**Setting the mean nearest-neighbour distance of Fe (bcc) by means of biaxial strain in the (001) plane**

At which biaxial strain in the (001) plane does the mean nearest-neighbour distance of Fe (bcc) come to 2.4831 Å, within 0.0020 Å? The search answers this with MEAM calculations in LAMMPS. Calculations are available only at 0, +1, +2 and +3 %.

A first calculation at 0 % yields 2.4800 Å. A result that is too low calls for a change of setting. The change is chosen because stretching a crystal usually moves its atoms apart. +1 % is taken next. It yields 2.4876 Å. No setting meets the tolerance. The target of 2.4831 Å falls between the results for 0 % and +1 %. These two settings are neighbours. 0 % comes closest, at 2.4800 Å. Linear interpolation puts the target at about +0.4 %.